At which share of S replaced by Te does the mean nearest-neighbour distance of Cd6SeS5 (Cm) come to 2.5756 Å, within a tolerance of 0.0100 Å? Calculations with PET-OMat-S, carried out in UPET, are used to answer this. Runs were possible at 0, 20, 60, 80 and 100 % only, and the discussion below is confined to these settings.

A first run is made at 100 %, yielding 2.8079 Å. An extreme setting was chosen for the first run, and the result exceeds the target. Consequently the search is confined to one side of the range. The next run, at 60 %, returns 2.6722 Å. The straight line defined by the last two results crosses the target at roughly 32 %. The run at 20 %, the nearest setting, gives 2.6082 Å. The value moved towards the target but did not reach it. A calculation further along, at 0 %, gives 2.5787 Å. The result agrees with the target of 2.5756 Å to within the tolerance, so no further runs are required.